Among 10 crystals that contain cadmium, we are looking for a volume per atom of 13.02 Å³, within 0.70 Å³, calculating one candidate after another with PBE+U in VASP 6.6.1. Here is the mean atomic mass of each candidate, which we already know:

| candidate | structure | mean atomic mass (u) |
|---|---|---|
| Eu5Zn3Cd2 | P4/mmm | 118.08 |
| Zn3CdNi8O16 | P-4m2 | 36.93 |
| CdPb2SeS2 | P3m1 | 111.65 |
| CdAl2O4 | spinel | 32.91 |
| Li3CdFe4O8 | C2/m | 30.29 |
| Ca2Cr3CdO9 | P2_1/m | 32.84 |
| MnCdGeO5 | C2/c | 40.00 |
| Gd6Cd4Ni13 | Im-3m | 93.75 |
| Na2VCdF7 | Imma | 31.12 |
| Zn5CdTe3Se3 | P3m1 | 88.25 |

We lean on earlier results for crystals that contain cadmium, in which a higher mean atomic mass mostly goes together with a larger volume per atom.

Our first calculation, for Zn5CdTe3Se3, gives 26.99 Å³. The result is above the target, so the next pick has a lower mean atomic mass. That is Na2VCdF7, with 31.12 u, and it gives 14.98 Å³. The value is too high, so we went for Li3CdFe4O8, which has a lower mean atomic mass of 30.29 u. It gives 10.17 Å³. Here is where things stand: no remaining candidate has a mean atomic mass between 30.29 u and 31.12 u, which is the window the results and the search rule point to. The nearest value we found was 14.98 Å³, for Na2VCdF7. That closes the search.